## Tuning the maximum zone-centre phonon frequency without LO shift of WO3 (P6/mmm) through the biaxial strain in the (11-20) plane

We look for the biaxial strain in the (11-20) plane that brings the maximum zone-centre phonon frequency without LO shift of WO3 (P6/mmm) to 1001.64 cm⁻¹ (tolerance 3.00 cm⁻¹), calculating with PBEsol in the unnamed code. The choice is limited to -2.4, -1.2, 0, +1.2 and +2.4 %. Settings in between can't be run.

The first run, at 0 %, gives 970.49 cm⁻¹. That is too low. One run alone does not tell which way to go, so the next is at -2.4 %. It gives 1030.63 cm⁻¹. A linear estimate from the last two points puts the target near -1.2 %. We run the closest available setting, -1.2 %, and get 1001.28 cm⁻¹. This meets the target, and we stop.